Calculations with r2SCAN+rVV10 in the unnamed plane-wave code, done one candidate at a time, were used to find which of 9 crystals of space group P-6m2 that contain oxygen has a formation energy of -1.1856 eV/atom, within 0.0500 eV/atom.

Known volumes per atom from earlier calculations, per candidate:

| candidate | volume per atom (Å³) |
|---|---|
| CdSnO2 | 16.8 |
| W3MoO8 | 11.3 |
| In2CdGeO6 | 12.9 |
| In2CdSiO6 | 12.5 |
| ScAlGa2O6 | 10.5 |
| ScAlIn2O6 | 11.8 |
| In2CdSnO6 | 13.6 |
| HfIn2CdO6 | 13.6 |
| WMoO4 | 11.3 |

Among crystals of space group P-6m2 that contain oxygen, a larger volume per atom has mostly gone with a higher formation energy in earlier results, so the search uses that.

The first run, for ScAlGa2O6, gives -2.6790 eV/atom.

Below target, so the next candidate has a larger volume per atom: CdSnO2 at 16.8 Å³. It gives -1.1697 eV/atom.

That is close enough to -1.1856 eV/atom to be within the tolerance, so this crystal is the one sought.